Which pressure gives CaF2 (fluorite) a band gap of 7.67 eV, to within 0.04 eV? We find out by calculating with LAK in VASP. Here the calculations cover 0, 4, 8 and 16 GPa and no other settings.

The first run, at 16 GPa, gives 8.55 eV. Starting at an end of the range, we get a value that is too high. That leaves one direction to search in. 4 GPa comes next and gives 7.95 eV. A straight line through our last two results says about -1.6 GPa. We pick 0 GPa, the setting nearest to it, and get 7.69 eV. We now hit 7.67 eV within the tolerance, which finishes the search after three runs.